We ask which of 14 crystals that contain phosphorus has an effective hole mass of 4.1 mₑ, within 0.1 mₑ, and calculate the effective hole mass one candidate at a time with PBE+D4 in CP2K 2026.2.

Earlier calculations give the band gap of each candidate, as the table lists.

```
candidate     structure  band gap (eV)
AlP            wurtzite           2.07
Al4As2PN            I-4           0.93
NaSrIn3P4         P-43m           0.34
GaBP2               R3m           0.38
Li3PSe3S             Cm           1.93
SbPO4            P2_1/m           3.74
LiPH2O2            C2/m           5.38
AlGa7As7P            Cm           0.62
Ba6Bi2PN          P-6m2           0.34
Al2PN            Pmc2_1           0.60
Al3AsP2           I-4m2           1.53
BP          zinc blende           1.32
AgPH2O2            C2/m           2.15
Al2Ga2As3P           Cm           1.06
```

Earlier results for crystals that contain phosphorus show that those with a larger band gap mostly have a larger effective hole mass. This guides the choice of candidates.

1. Our first calculation, on Ba6Bi2PN, returns 0.1 mₑ.
2. The result falls short of the target. We therefore pick LiPH2O2, whose band gap is larger at 5.38 eV, and obtain 4.1 mₑ.

The search therefore ends with this crystal after two runs.